Using the unnamed code with PBEsol, a series of runs for Zr2NiPtGe2 (P-4m2) was made to locate the share of Zr replaced by Hf that gives a density of 9.0 g/cm³ to within 0.1 g/cm³. Only the settings 0, 33.3, 66.7, 83.3 and 100 % were accessible in the calculations.

The search begins at 33.3 %, where the result is 9.9 g/cm³. A second run at 66.7 % is needed, since the first value lies above the target and says nothing about the direction. It returns 10.9 g/cm³. A linear estimate from the last two points puts the target near 3 %, so the next run is at 0 %, the closest available setting. It yields 9.0 g/cm³. Since this is within the tolerance, no further runs are needed, and the search is complete after three runs.